### A target mean nearest-neighbour distance for Si3Ge3Sn2 (Pm) and the biaxial strain in the (001) plane that yields it

At which biaxial strain in the (001) plane does the mean nearest-neighbour distance of Si3Ge3Sn2 (Pm) reach 2.458 Å, within 0.001 Å? We answer this with calculations using GFN1-xTB in tblite. The calculations can be done only at -1.2, 0, +1.2 and +2.4 %.

The first setting tried is 0 %. It yields 2.465 Å.

The last result was too high. The next step follows from the fact that stretching a crystal usually moves its atoms apart. We therefore try -1.2 %. The run gives 2.457 Å.

The value lies within the tolerance. We stop after two runs.

An interpolation between the runs puts exactly 2.458 Å at about -1.05 %.